Here is the question. At which biaxial strain in the (001) plane does the density of MnFe7 (P2/m) reach 7.90 g/cm³, within 0.01 g/cm³? We answer it with PBE calculations in GPAW. There are runs at 0, +1, +2 and +3 %. Those are the only settings we can use.

The search begins at 0 %, which gives 8.09 g/cm³. Right now we are too high. From physics, stretching a crystal usually lowers its density. So the next run should use +2 %. That run gives 7.90 g/cm³. That is close enough to the target. The search took two runs.